### Finding the strain along [100] under uniaxial stress at which Mn2FeNi (P4mm) reaches a target density

To find the strain along [100] under uniaxial stress that brings the density of Mn2FeNi (P4mm) to 8.560 g/cm³ (tolerance 0.004 g/cm³), we ran a series of SevenNet-l3i5 calculations in SevenNet. Only the settings 0, +1.5, +3 and +4.5 % are accessible in the present set of runs.

A first calculation at +3 % results in 8.528 g/cm³. At this stage the result was too low. It is known that stretching a crystal usually lowers its density, so 0 % was chosen next, giving 8.585 g/cm³. Linear estimation from the last two results places the target near +1.3 %, so we ran +1.5 %, which yields 8.558 g/cm³. This lies within the tolerance, and the search for 8.560 g/cm³ ended after three runs.